Which of 11 films with (100) faces that contain bromine has a band gap of 2.504 eV, within 0.200 eV? The band gap is calculated with PBEsol in VASP 6.6.1, one candidate at a time. Table: mean nearest-neighbour distance for each candidate, taken from earlier calculations.

| candidate | crystal structure | film | mean nearest-neighbour distance (Å) |
|---|---|---|---|
| CsSrBr3(100) | Pnma | 8.4 Å | 3.039 |
| Ag5Br2Cl3(100) | Immm | 5.9 Å | 2.680 |
| CsPbBr3(100) | I4/mcm | 8.1 Å | 2.996 |
| AlSnBrN2(100) | – | 7 Å, Br at the surface | 2.001 |
| Al2Sn2BrN4Cl(100) | – | 7 Å, Cl at the surface | 1.985 |
| Cs2SnBrCl5(100) | I4mm | 14.8 Å | 2.717 |
| LiSbBr2F2(100) | Pmn2_1 | 7.8 Å | 2.196 |
| LiCuBr2(100) | Pmn2_1 | 8.0 Å | 2.389 |
| In2PBr(100) | Pmn2_1 | 4.1 Å | 2.634 |
| Na5Br2Cl3(100) | C2/m | 4.5 Å | 2.700 |
| Al2Sn2IBrN4(100) | – | 7 Å, I at the surface | 2.021 |

Earlier results for films with (100) faces that contain bromine show that those with a larger mean nearest-neighbour distance mostly have a larger band gap. This guides the choice of the next candidate. The first candidate is Ag5Br2Cl3(100), with a band gap of 0.537 eV. Below the target: the next choice is CsPbBr3(100), with a larger mean nearest-neighbour distance of 2.996 Å, giving 2.546 eV. That meets the tolerance. The search ends here after two runs.